A search over the pressure for the mean nearest-neighbour distance of BaS (rock salt)

Using PBEsol as run in VASP 6.6.1, calculations are performed for BaS (rock salt) at several values of the pressure until its mean nearest-neighbour distance lies within 0.0050 Å of 3.0888 Å. The calculations are possible at the settings 0, 2, 4 and 6 GPa and at no others.

The initial run is made at 0 GPa and gives 3.1655 Å.

So far the value is too high. Since pressure usually brings the atoms closer together, the next setting should lie on the side that corrects this, and 2 GPa was chosen. It gave 3.1244 Å.

A linear estimate from the last two points puts the target at roughly 3.7 GPa. The next run is therefore made at 4 GPa, the nearest available setting, and gives 3.0896 Å.

This result lies close enough to the target, so no further runs are needed.